Target longitudinal speed of sound: a search through crystals that contain arsenic

Among 12 crystals that contain arsenic, one with a longitudinal speed of sound of 7.4 km/s is sought. The tolerance is 0.1 km/s. Calculations use PBEsol in the unnamed code and cover one candidate per run. For each candidate, the volume per atom was calculated earlier. The table below collects these values.

| candidate | structure | volume per atom (Å³) |
|---|---|---|
| Ga3AsN2 | I-4m2 | 14.5 |
| In2SbAs | Pmn2_1 | 31.3 |
| In2SbAs | P-4m2 | 31.3 |
| Al3AsN2 | I-4m2 | 13.7 |
| In4BiAs3 | P-43m | 30.5 |
| In4Bi3As | P-43m | 35.3 |
| In3AsP2 | I-4m2 | 26.3 |
| Al6SbAsP4 | C222 | 22.1 |
| Li9SbAs2 | Immm | 15.1 |
| AlInAsP | P3m1 | 24.0 |
| Ga2In5As7 | R3m | 26.6 |
| Al4AsP3 | R3m | 21.0 |

Earlier results cover crystals that contain arsenic. Within this group, the longitudinal speed of sound is mostly lower when the volume per atom is larger. This trend guides the next choice.

Run 1: In2SbAs (Pmn2_1). Result: 3.7 km/s. The value lies below the target. So the next candidate should have a smaller volume per atom. Ga3AsN2 is chosen, at 14.5 Å³. Its result is 5.9 km/s. The last result is too low. A crystal with a smaller volume per atom is next. This is Al3AsN2, with a volume per atom of 13.7 Å³. It gives 7.4 km/s. The tolerance is met. This crystal is the result of the search.